## Search for a target Young's modulus among crystals of space group Cm that contain phosphorus

The aim is to find which of 11 crystals of space group Cm that contain phosphorus has a Young's modulus of 67.0 GPa, within 2.0 GPa. The Young's modulus is calculated for one candidate at a time with MACE-MPA-0+D3(BJ) in MACE.

Earlier calculations provide the formation energy for all candidates, as listed below.

| candidate | formation energy (eV/atom) |
|---|---|
| Ga5InP6 | -0.3517 |
| Al5InAs5P | -0.4004 |
| Al6SbAs3P2 | -0.4064 |
| Al6GaP7 | -0.5585 |
| Ge2AsP | -0.0085 |
| In3AsPN | -0.0739 |
| Al3In3Sb3As2P | -0.1557 |
| Ga5AsP4 | -0.3951 |
| Ga3SbAsP | -0.2583 |
| Ga6SbAsP4 | -0.3369 |
| Al6Sb2As3P | -0.3156 |

Among crystals of space group Cm that contain phosphorus, a higher formation energy has mostly gone together with a lower Young's modulus in earlier results, and the choice was made accordingly.

Starting with Al5InAs5P, the calculated Young's modulus is 90.6 GPa. The value exceeds the target. Next is Al3In3Sb3As2P, whose formation energy is higher, at -0.1557 eV/atom. The result is 60.5 GPa. A straight line through the last two results puts the target at a formation energy of about -0.2085 eV/atom. Of the crystals left, Ga3SbAsP comes nearest, at -0.2583 eV/atom, and gives 90.3 GPa. Based on the results and the rule used to guide the search, the crystal sought should have a formation energy between -0.2583 eV/atom and -0.1557 eV/atom. None of the remaining candidates falls within these limits, so the search was stopped. The nearest value came from Al3In3Sb3As2P (60.5 GPa).